One candidate at a time, PBE+D3(BJ) calculations in VASP 6.6.1 give the refractive index of 11 crystals of four elements until one reaches 2.0, within 0.1. Earlier calculations give the minimum direct gap of each candidate:

```json
[
  {"candidate": "Bi2IBrO2 (P4mm)", "minimum direct gap (eV)": 2.007},
  {"candidate": "NaAsNF (R3m)", "minimum direct gap (eV)": 2.133},
  {"candidate": "AlGaSeS (P3m1)", "minimum direct gap (eV)": 1.679},
  {"candidate": "CdHgI2Br2 (Pmm2)", "minimum direct gap (eV)": 1.421},
  {"candidate": "Cs2CaH2Cl2 (P4/mmm)", "minimum direct gap (eV)": 3.849},
  {"candidate": "Al2Se2BrCl (Pmm2)", "minimum direct gap (eV)": 1.457},
  {"candidate": "MgZnH4O4 (P2/m)", "minimum direct gap (eV)": 3.213},
  {"candidate": "LiS2ClO2 (Imm2)", "minimum direct gap (eV)": 2.143},
  {"candidate": "InSbI3Cl3 (P3)", "minimum direct gap (eV)": 2.031},
  {"candidate": "MgCdI2Br2 (Pmm2)", "minimum direct gap (eV)": 2.396},
  {"candidate": "CaMgHN (I4_1md)", "minimum direct gap (eV)": 1.682}
]
```

The choice rests on earlier results for crystals of four elements. There, the refractive index is mostly lower where the minimum direct gap is larger. First up: NaAsNF. Result: 2.3. To bring the value down, the next candidate has a larger minimum direct gap: MgCdI2Br2 (2.396 eV). It returns 1.9. This is the crystal that was looked for.